We look for the biaxial strain in the (0001) plane at which ZnCdSeS (P3m1) has a band gap of 0.62 eV. A difference of 0.01 eV is allowed. The runs use PBE in GPAW. The available settings are -1, 0, +1 and +2 %. Runs at any other setting are not possible.

The first setting is 0 %. It gives 0.60 eV.

This is too low. One run does not show which way to go, so we try +2 %. It gives 0.65 eV.

We draw a straight line through the last two results. It meets the target near +0.8 %. We run at +1 %, the closest setting, and get 0.63 eV.

The result lies within the tolerance of the target value. We stop.